Find which of 10 selenium-doped crystals that contain tellurium has a maximum gap near the Fermi level within 0.1 eV of 1.0 eV. Each candidate is calculated in turn, using PBEsol in the unnamed code. The following table lists the change in volume per atom for each candidate, taken from earlier calculations.

```
candidate    crystal structure                      defect  change in volume (%)
CsRbIn2Te4                  C2  Se-doped, cell of 32 atoms                -0.759
MgTe                       R3m  Se-doped, cell of 42 atoms                -1.169
CdTe               zinc blende  Se-doped, cell of 32 atoms                -1.161
Ga2TeS2                 I4_1md  Se-doped, cell of 30 atoms                -0.551
ZnTe                    P6_422  Se-doped, cell of 24 atoms                -1.712
MgCd2Hg2Te5              I-4m2  Se-doped, cell of 30 atoms                -1.169
NbAu3Te4                 P-43m  Se-doped, cell of 32 atoms                -0.575
LaBiTe2O                P4/nmm  Se-doped, cell of 30 atoms                -1.161
CdCu2SiTe4               I-42m  Se-doped, cell of 32 atoms                -1.314
TaCu3Te4                 P-43m  Se-doped, cell of 32 atoms                -0.780
```

In earlier results for selenium-doped crystals that contain tellurium, the change in volume per atom and maximum gap near the Fermi level mostly rise together, a larger change in volume per atom going with a larger maximum gap near the Fermi level. This shapes the choice. First, Se-doped CdTe: 0.6 eV. Too low, so Se-doped TaCu3Te4 is tried next, with its larger change in volume per atom of -0.780 %. Result: 1.0 eV. The result agrees with the target of 1.0 eV within the tolerance, so this is the crystal sought.